Target minimum direct gap among films with (100) faces

Task: find which of 13 films with (100) faces has a minimum direct gap of 0.4 eV within 0.1 eV, calculating the minimum direct gap with r2SCAN in VASP 6.6.1 for one candidate at a time.

Earlier calculations give the mean nearest-neighbour distance of each candidate:

| candidate | crystal structure | film | mean nearest-neighbour distance (Å) |
|---|---|---|---|
| Al2GaSbAs2(100) | I-4m2 | 8.4 Å | 2.4783 |
| PbO2(100) | rutile | 12.5 Å | 2.1501 |
| BeO(100) | P4_2/mnm | 11.5 Å | 1.5790 |
| HfSnO4(100) | Cmmm | 6.8 Å | 1.9968 |
| B3P2N(100) | Imm2 | 9.0 Å | 1.6676 |
| Ga2InSb3(100) | I-4m2 | 6.6 Å | 2.6975 |
| CdSeO4(100) | Pmn2_1 | 6.6 Å | 1.7475 |
| B2Te5(100) | I4/m | 7.6 Å | 2.3397 |
| Cs2S3(100) | Cmc2_1 | 11.4 Å | 2.6233 |
| Al2BAsP2(100) | Imm2 | 9.2 Å | 2.1152 |
| K2Zn6O7(100) | P4_2/mnm | 10.8 Å | 2.0154 |
| GaB2N3(100) | Imm2 | 4.1 Å | 1.5540 |
| ZnCd2SeS2(100) | I-4m2 | 6.1 Å | 2.4327 |

Earlier results for films with (100) faces show that those with a larger mean nearest-neighbour distance mostly have a smaller minimum direct gap. This guides the choice.

1. The first run, for B3P2N(100), gives 1.8 eV.
2. The result is too high. K2Zn6O7(100), with the larger mean nearest-neighbour distance of 2.0154 Å, follows and gives 1.6 eV.
3. Too high, hence B2Te5(100), with mean nearest-neighbour distance 2.3397 Å, which is larger. It gives 1.1 eV.
4. Too high. Next is ZnCd2SeS2(100), whose mean nearest-neighbour distance is larger (2.4327 Å). Result: 1.9 eV.
5. Against the rule of thumb, ZnCd2SeS2(100) lands further from the target. Mean nearest-neighbour distance alone does not decide, and the search goes on. To come down, the search turns to a larger mean nearest-neighbour distance: Cs2S3(100) (mean nearest-neighbour distance 2.6233 Å) yields 1.8 eV.
6. To come down, the search turns to a larger mean nearest-neighbour distance: Ga2InSb3(100) (mean nearest-neighbour distance 2.6975 Å) yields 0.4 eV.

Ga2InSb3(100) gives 0.4 eV and meets the target. Total: six runs.